The aim is to find the pressure at which HgI (I4/mmm) has a density of 8.296 g/cm³, within 0.050 g/cm³. The runs use rev-vdW-DF2 in Quantum ESPRESSO. Calculations are available only at 0, 1, 2 and 3 GPa.

The search starts at 0 GPa. This gives 7.558 g/cm³. So far the value was too low. The search moved to 2 GPa because pressure raises the density. This run gave 8.321 g/cm³. This is close enough to the target. The search took two runs in all. An interpolation between the runs places exactly 8.296 g/cm³ at about 1.93 GPa.